This section describes a search for the pressure at which the calculated density of GePb3C2 (P3m1) equals 8.867 g/cm³ within 0.030 g/cm³. All runs used r2SCAN as implemented in the unnamed plane-wave code. Runs are available at 0, 1, 2 and 3 GPa and at no other settings.

The initial setting of 0 GPa results in 8.639 g/cm³. The value obtained so far is too low. Since pressure raises the density, the next run was made at 2 GPa, which gives 9.033 g/cm³.

The last two values, joined by a straight line, point to about 1.2 GPa. Since 1 GPa is the closest available setting, it was used next and gives 8.856 g/cm³. With the target of 8.867 g/cm³ now matched within the tolerance, the search ends after three runs.